### Finding the biaxial strain in the (0001) plane at which ZnBeO2 (P3m1) reaches a target band gap

To locate the biaxial strain in the (0001) plane at which ZnBeO2 (P3m1) attains a band gap of 2.11 eV within 0.01 eV, we performed PBEsol calculations in Quantum ESPRESSO 7.5 at several settings. As a preliminary step, the crystal structures had been relaxed with PBE, and these structures were then used unchanged. Only the settings -1.5, -0.75, 0, +0.75 and +1.5 % are admissible in the runs, which means that the search proceeds over these values alone.

The first run, at -0.75 %, gives 2.05 eV. The first value is below the target, and to learn which direction to take, we perform a second run at -1.5 %, where the result is 2.02 eV.

Fitting a straight line to the last two results suggests a setting of about +0.75 %. The run at +0.75 %, which is closest to this estimate, gives 2.11 eV. With this value inside the tolerance, the search is complete after three runs.

All calculations made in the course of this search appear in the table below, in the order in which they were run.

| strain (%) | band gap (eV) |
|---|---|
| -0.75 | 2.05 |
| -1.5 | 2.02 |
| 0.75 | 2.11 |